**Finding the pressure that gives ScAlGaInAs4 (Pm) its wanted volume per atom**

Calculations with r2SCAN in VASP tell us at which pressure the volume per atom of ScAlGaInAs4 (Pm) equals 25.24 Å³ within 0.04 Å³. Only the settings 0, 0.5, 1 and 2 GPa are available for a run, and the search stays within them.

A first run at 0 GPa returns 25.59 Å³. At this point the value is too high. The next run uses 0.5 GPa, because pressure lowers the volume per atom, and it gives 25.40 Å³.

A straight line through the last two runs reaches the target at about 0.92 GPa. The nearest available setting is 1 GPa, and it gives 25.21 Å³. The result falls within the tolerance, which completes the search.